We sought the biaxial strain in the (001) plane at which the in-plane stress of Si7Sn (P-43m) reaches 1.5 GPa to within 0.2 GPa, using MS2 calculations in VASP. Runs are available at -1, -0.5, +0.5 and +1 % and at no other settings.

The first run was performed at −0.5 % and gave −0.8 GPa. The next setting, +0.5 %, was selected on physical grounds: the value so far was too low, and more stretching needs more tensile stress. This run gave 0.8 GPa.

The last two results, joined by a straight line, point to about +0.94 %. A calculation at the nearest available setting, +1 %, gave 1.6 GPa. With this value inside the tolerance, the search was concluded.